We searched 9 crystals with the rock-salt structure for a minimum direct gap of 4.266 eV (within 0.050 eV). The minimum direct gap of each candidate was computed in turn with PBEsol in PySCF 2.15.1. The geometries used throughout were relaxed beforehand with r2SCAN, a different method from the one used for the properties.

The mean atomic mass is already known for every candidate and is listed below.

```
candidate	mean atomic mass (u)
CsCl	84.18
PbTe	167.40
RbCl	60.46
KCl	37.27
RbBr	82.69
LiCl	21.20
MgO	20.15
CsI	129.91
CsBr	106.41
```

In earlier results for crystals with the rock-salt structure, candidates with a higher mean atomic mass mostly had a smaller minimum direct gap, so we let the mean atomic mass steer the search. The search starts with CsI, which gives 3.710 eV. The result falls short of the target, which points to a lower mean atomic mass. We therefore take CsBr (106.41 u) and obtain 4.288 eV. This is within the tolerance of the target value, so this crystal is the one we were looking for, found after two runs.